The question is at which pressure the lattice parameter c of AlGaSbAs (R3m) reaches 20.639 Å, within 0.020 Å. Calculations with PBE in VASP answer it. Calculations are available only at 0, 1, 2 and 3 GPa.

The initial run at 0 GPa yields 20.753 Å. Since pressure usually shortens the lattice parameters and the present value is too high, 1 GPa is the natural next setting. It yields 20.632 Å. The result meets the target of 20.639 Å within the tolerance, so the search stops here. By interpolation between the runs, the setting for exactly 20.639 Å is about 0.94 GPa.